Which of 11 films with (110) faces that contain germanium has an ionisation energy of 4.370 eV, within 0.100 eV? Candidates are calculated one at a time with PBE in CP2K 2026.2.

Previous calculations give these band gaps for the candidates.

| candidate | crystal structure | film | band gap (eV) |
|---|---|---|---|
| Si3GeC2(110) | C222_1 | 13.7 Å | 0.712 |
| Ge(110) | diamond | 18.3 Å, H-capped | 0.279 |
| SiGe7(110) | C2/m | 13.0 Å, H-capped | 0.370 |
| Ge6P2N4O3(110) | – | 9 Å, P at the surface | 0.597 |
| Ge2N2O(110) | – | 9 Å, N at the surface | 1.706 |
| Ge6As2N4O3(110) | – | 9 Å, As at the surface | 0.348 |
| In2Ge2O7(110) | C2/m | 15.9 Å | 1.399 |
| SiGeSn(110) | C2/m | 7.9 Å, H-capped | 1.644 |
| SiGeO4(110) | C222_1 | 5.1 Å | 4.033 |
| GePb(110) | zinc blende | 4.6 Å | 0.337 |
| SiGe(110) | zinc blende | 7.8 Å, H-capped | 1.301 |

Previous data on films with (110) faces that contain germanium link a larger band gap to a higher ionisation energy in most cases, and that steers which candidate comes next.

Starting with SiGeSn(110), the result is 4.983 eV. Too high. Next is SiGe(110), which has a smaller band gap (1.301 eV), giving 4.334 eV. This is the crystal we were looking for, so the search stops here.